This entry searches for the share of Ge replaced by Si at which the mean nearest-neighbour distance of Ge2SnN4 (Pm) is 1.825 Å, allowing 0.004 Å. PBEsol calculations in GPAW 26.7.0 supply the values. For reference, the settings that can be run are 0, 25, 50, 75 and 100 %. Values in between cannot be computed directly.

The run at 0 % comes out at 1.886 Å. The value from the first run, taken at an end of the range, was too high. The settings left to try all lie on the same side of it. Of these, 25 % is next, with a result of 1.858 Å. The straight line through the two latest points crosses the target at roughly 54 %. At 50 %, the nearest setting, the value is 1.823 Å. This meets the target of 1.825 Å within the tolerance, which ends the search.